Calculations with SevenNet-0+D3(BJ) in SevenNet are made, one candidate after another, to find which of 11 crystals of space group R3 reaches a formation energy of -2.86 eV/atom within 0.10 eV/atom. Known in advance for all candidates is the mean atomic mass, as listed here:

| candidate | mean atomic mass (u) |
|---|---|
| AlIn6Sb7 | 112.02 |
| LaYAlGaO6 | 42.05 |
| HfZn2SnO6 | 52.40 |
| Al3GaO6 | 24.67 |
| AlGa2InO6 | 37.72 |
| KLiTaNbSe6 | 79.37 |
| In6BSb7 | 110.86 |
| LiTa2AuO6 | 66.18 |
| Mg2SiSnO6 | 29.14 |
| GaIn6Sb7 | 115.07 |
| KLiBi2O6 | 56.00 |

Earlier results for crystals of space group R3 show that those with a higher mean atomic mass mostly have a higher formation energy. This guides the choice of candidates. For GaIn6Sb7, the first candidate, the calculation yields -0.04 eV/atom. This is too high, so a crystal with a lower mean atomic mass is taken next: Mg2SiSnO6, whose mean atomic mass is 29.14 u. It gives -2.50 eV/atom. Being too high, this result points to a crystal with a lower mean atomic mass. The choice falls on Al3GaO6 (24.67 u), which yields -2.84 eV/atom. The search thus ends with this crystal, whose value matches the target of -2.86 eV/atom within the tolerance.